**On the share of Ni replaced by Pd at which FeCo2Ni5 (Pm) attains a set density of states near the Fermi level**

The share of Ni replaced by Pd is to be found at which FeCo2Ni5 (Pm) has a density of states near the Fermi level of 0.995 states/eV per atom, within 0.008 states/eV per atom. Calculations are done with vdW-DF-cx in SIESTA. Prior to these calculations, all structures had been relaxed with PBEsol. Only the settings 0, 40, 60, 80 and 100 % can be used for runs.

The first run is made at 60 %. Result: 1.122 states/eV per atom. This lies above the target. For a second point, the run at 0 % gives 1.155 states/eV per atom.

The step went the wrong way, so 100 %, on the other side, is tried next. It gives 1.000 states/eV per atom. The target is reached within the tolerance, and the search is stopped.